Among 13 crystals of two elements, one is sought whose density equals 7.6 g/cm³ within 0.3 g/cm³. The candidates are calculated one after the other with SevenNet-l3i5 in SevenNet 0.13.0.

The table below lists the mean atomic mass of each candidate, which is already known.

| candidate | structure | mean atomic mass (u) |
|---|---|---|
| VO2 | I4_1/amd | 27.65 |
| Ni7Au | P4/mmm | 75.98 |
| CsI | CsCl type | 129.91 |
| Na3Bi | P6_3/mmc | 69.49 |
| GeO2 | P6_3/mmc | 34.88 |
| LaS | rock salt | 85.48 |
| Co4Ir | C2/m | 85.59 |
| FeSb | Cmcm | 88.80 |
| Zn3P2 | Pn-3m | 51.62 |
| Ta2O5 | Pmmn | 63.13 |
| Mg3As2 | P-3m1 | 44.55 |
| TiNb | Cmmm | 70.39 |
| Al5Ru | I4/mcm | 39.33 |

Since earlier results for crystals of two elements show that a higher mean atomic mass mostly accompanies a higher density, this relation serves as a guide in choosing among the candidates.

For Ni7Au, the first candidate, the calculation gives 10.8 g/cm³.

Since the value is too high, a candidate with a lower mean atomic mass is chosen, namely Mg3As2 (44.55 u). The calculation gives 3.4 g/cm³.

The last two results suggest, by a linear estimate, a mean atomic mass of about 62.39 u. Ta2O5 is closest among those left, at 63.13 u. It yields 7.4 g/cm³.

As this agrees with the target value of 7.6 g/cm³ within the tolerance, this crystal is the one sought.